Candidates: 13 crystals of four elements. Wanted: an effective hole mass of 1.48 mₑ, tolerance 0.09 mₑ. The effective hole mass is computed candidate by candidate with SCAN in VASP 6.6.1. Relaxation of the structures preceded these runs and used PBEsol. The band gap of each candidate is known from earlier calculations. The table below lists them.

\begin{tabular}{lr}
\hline
candidate & band gap (eV) \\
\hline
ZnGaTlO4 (R3m) & 0.724 \\
Ta2NbVO10 (Cm) & 1.480 \\
ZrTiSn2S8 (C2/m) & 0.408 \\
SiGe2SnO8 (Imm2) & 2.339 \\
ZrTiSn2O6 (P4/mmm) & 1.514 \\
YSc2GaN4 (Pmmm) & 0.939 \\
HfSiCO6 (P1) & 5.265 \\
TiSnPb2O6 (P4mm) & 2.057 \\
ZrHf2Sn3N8 (C2/m) & 0.490 \\
SiGe2SnO8 (Cmmm) & 2.390 \\
Ba3Hf2TiO9 (P-3m1) & 3.078 \\
ZrHf2Pb3O9 (Amm2) & 2.975 \\
Ba2SrZr3O9 (Pmm2) & 3.785 \\
\hline
\end{tabular}

For crystals of four elements, earlier results link band gap and effective hole mass. A larger band gap mostly means a larger effective hole mass. The next candidate is chosen on that basis. Starting candidate: ZrHf2Sn3N8, with 0.42 mₑ. That is too low. Next comes a crystal with a larger band gap: SiGe2SnO8 (Imm2), at 2.339 eV. It gives 1.35 mₑ. A straight line through the last two results puts the target at a band gap of about 2.597 eV. SiGe2SnO8 (Cmmm) comes nearest among those left, at 2.390 eV. It gives 1.42 mₑ. This is the crystal the search was for. The search ends.